The task was to find the biaxial strain in the (001) plane at which the density of W3MoO12 (Pmm2) reached 6.28 g/cm³, within 0.01 g/cm³. This was determined with WC calculations in SIESTA 5.4.2. The available runs covered -2.4, -1.6, -0.8 and 0 %, and nothing in between or beyond.

The search started at -1.6 %, which gave 6.36 g/cm³. Because stretching a crystal usually lowers its density, and because the value so far was too high, the search continued with -0.8 %. This run gave 6.32 g/cm³. A straight-line estimate through the last two results gave roughly 0.00 %. Rounded to the nearest available setting, 0 %, this yielded 6.26 g/cm³. The search was closed with no setting inside the tolerance. Results for -0.8 % and 0 %, which were neighbours in the available set, lay on either side of 6.28 g/cm³. 0 % gave the closer value, 6.26 g/cm³. A straight-line fit between them reached the target at approximately -0.27 %.